### Biaxial strain in the (001) plane and the density of CoSi2 (fluorite)

The task is to find the biaxial strain in the (001) plane that brings the density of CoSi2 (fluorite) to 5.045 g/cm³. A deviation of up to 0.007 g/cm³ is accepted. We use PBEsol in VASP. Only the settings -1.6, -0.8, 0, +0.8 and +1.6 % are available for runs.

First, a run at 0 %. It gives 5.097 g/cm³. The value so far is too high. It is known that stretching a crystal usually lowers its density. The next run therefore used +1.6 % and gave 5.033 g/cm³. Since the target lies between the results at 0 % and +1.6 %, we choose +0.8 %. This gives 5.066 g/cm³. The search stops here with no match. The results for +0.8 % and +1.6 % enclose the target of 5.045 g/cm³, but neither is close enough. Of the two, +1.6 % is closer, with 5.033 g/cm³. A linear estimate puts the target at about +1.31 %.